Searching films that contain strontium for a target ionisation energy

Which of 11 films that contain strontium has an ionisation energy of 5.393 eV, within 0.200 eV? The ionisation energy is calculated for one candidate at a time. The calculations use HSE06@PBE in GPAW 26.7.0. These calculations used fixed structures. They had been relaxed earlier with PBE. Earlier calculations give the band gap of each candidate. The table lists them.

| candidate | crystal structure | film | band gap (eV) |
|---|---|---|---|
| SrZnPF(100) | – | 8 Å, Zn at the surface | 2.003 |
| SrCdGeTe4(100) | – | 13 Å, Te at the surface | 1.113 |
| BaSrCl2F2(110) | Imma | 8.6 Å | 6.390 |
| Sr4As2O(100) | I4/mmm | 9.7 Å | 1.052 |
| Sr2ZrHfO6(001) | P2_1/c | 5.9 Å | 4.653 |
| SrZnCdP2(0001) | – | 15 Å, Zn at the surface | 1.157 |
| SrCaGe(001) | Pnma | 18.4 Å | 0.419 |
| Sr2SO(11-20) | R-3m | 7.9 Å | 3.186 |
| SrH2(111) | fluorite | 16.9 Å | 2.187 |
| BaSrCl4(110) | – | 10 Å, Sr at the surface | 5.815 |
| Sr2MgB2O6(100) | C2/m | 4.0 Å | 4.099 |

Earlier results for films that contain strontium show a trend. Those with a larger band gap mostly have a higher ionisation energy. This guides the choice. The first candidate is Sr2ZrHfO6(001). Its ionisation energy comes out at 6.196 eV. The result is above the target. A crystal with a smaller band gap is needed. Sr2SO(11-20) has a band gap of 3.186 eV, and it gives 4.963 eV. A linear estimate from the last two results gives a band gap of about 3.698 eV. Sr2MgB2O6(100) is nearest among those left. Its band gap is 4.099 eV, and it gives 5.390 eV. This is the crystal we were looking for.